Finding the biaxial strain in its plane at which MoS2 (single layer) reaches a chosen mean nearest-neighbour distance

Using VASP 6.6.1 with PBEsol, several runs were made to find the biaxial strain in its plane at which MoS2 (single layer) has a mean nearest-neighbour distance of 2.375 Å, allowing a difference of 0.002 Å. No settings other than -2.4, -1.2, 0, +1.2 and +2.4 % can be used in the calculations.

Starting at +1.2 %, the calculated value is 2.399 Å. Because stretching a crystal usually moves its atoms apart, and the value at this point is too high, it makes sense to move to 0 %. This run gave 2.391 Å. A linear estimate from the last two runs gives about -2.4 %. The next run is therefore made at -2.4 %, the nearest available setting, and gives 2.376 Å. This is within the tolerance of the target, so the search ends here.